The question here is at which biaxial strain in the (010) plane the density of TiTaNb2O8 (Pm) reaches 6.573 g/cm³, within 0.010 g/cm³. We answer it with r2SCAN calculations in VASP 6.6.1. Runs can be done at -1.6, -0.8, 0, +0.8 and +1.6 %, but not at any setting in between or beyond.

We start at 0 % and get 6.516 g/cm³. The current result is too low. Given that stretching a crystal usually lowers its density, the setting -1.6 % is the sensible next step, and it yields 6.625 g/cm³. Drawing a straight line through the last two points puts the target near -0.84 %, so we run at -0.8 %, the closest setting available, and get 6.573 g/cm³. This lies within the tolerance, and we stop here after three runs.